Among 13 crystals of space group Pm, we look for one with a minimum direct gap of 1.144 eV, within 0.060 eV, calculating the minimum direct gap with rev-vdW-DF2 in VASP 6.6.1 for one candidate at a time.

Earlier calculations give the volume per atom for every candidate, as summarised in the following table.

| candidate | volume per atom (Å³) |
|---|---|
| Ge3SnO4 | 16.728 |
| WMoTe2Se2 | 23.406 |
| Sn2Pb2Te3Se | 32.153 |
| Ge2Sn2TeSeS2 | 25.885 |
| ZrHfSn2S8 | 22.789 |
| WMoSeS3 | 18.538 |
| AlB5P6 | 13.068 |
| WSiBi2O8 | 15.218 |
| AlB5As6 | 15.352 |
| Ge2Bi3SbTe8 | 32.208 |
| W4Te3Se5 | 22.559 |
| GeSb2Te3Se | 29.931 |
| AlB5N6 | 9.214 |

Among crystals of space group Pm, a larger volume per atom has mostly gone together with a smaller minimum direct gap in earlier results. This trend guides which candidate we try next. The search starts with WSiBi2O8, which gives 1.897 eV. To bring the result down, we pick a crystal with a larger volume per atom, namely WMoTe2Se2 (23.406 Å³), and obtain 1.139 eV. The result falls within the tolerance, so this is the crystal the search was after.